Determination of the strain along [001] under uniaxial stress at which NbMo5N6 (C2/m) attains a specified transverse strain

This entry documents a search for the strain along [001] under uniaxial stress at which NbMo5N6 (C2/m) attains a transverse strain of -0.357 % (tolerance 0.070 %), using PET-OMat-S in UPET. Calculations are available only at the following settings: -3, -1.5, +1.5 and +3 %.

The run at -3 %, the first of the series, gives 0.795 %. As a crystal that is stretched in one direction usually shrinks across it, and the value obtained so far was too high, the search continued with -1.5 %. The result was 0.372 %.

A linear estimate from the last two results places the target near +1.1 %. The closest setting, +1.5 %, gives -0.337 %. The result is close enough to -0.357 %, so no further runs are needed. The search took three runs.